How to screen films that contain iron for a target net spin moment per atom

Here we look for a crystal with a net spin moment per atom of 0.90 μB, within 0.04 μB, among 8 films that contain iron. One candidate at a time is calculated with revPBE using GPAW 26.7.0. Before these calculations, the crystal structures had been relaxed with PBE.

Earlier calculations give the density of states near the Fermi level of each candidate, listed in the table below.

\begin{tabular}{lrrr}
\hline
candidate & crystal structure & film & DOS within 0.2 eV of the Fermi level (states/eV per atom) \\
\hline
FeRh2Sb(100) & I4/mmm & 8.1 Å & 0.8 \\
FeCoNi(001) & – & 12 Å, Fe at the surface & 0.9 \\
Na2GaFe2As(100) & – & 8 Å, Ga at the surface & 0.7 \\
NaFeAs(100) & – & 8 Å, As at the surface & 0.5 \\
Fe2Ni(001) & I4/mmm & 22.2 Å & 0.9 \\
Na2Fe2SnAs(100) & – & 8 Å, Sn at the surface & 0.9 \\
FeCo2Ni2Pd(001) & – & 12 Å, Pd at the surface & 1.0 \\
FeCuSeO(11-20) & P3m1 & 3.5 Å & 0.9 \\
\hline
\end{tabular}

Earlier results for films that contain iron show that those with a higher density of states near the Fermi level mostly have a larger net spin moment per atom. We can use this to guide the choice.

First on the list is NaFeAs(100), which gives a net spin moment per atom of 0.42 μB.

Because the result is too low, we choose Na2GaFe2As(100), whose density of states near the Fermi level of 0.7 states/eV per atom is higher. Its result is 0.73 μB.

Using a straight line through the two latest results, the estimate is a density of states near the Fermi level of about 0.8 states/eV per atom. Of the candidates left, FeRh2Sb(100) (0.8 states/eV per atom) is closest, and its result is 0.93 μB.

Here we have found the crystal we wanted, after three runs.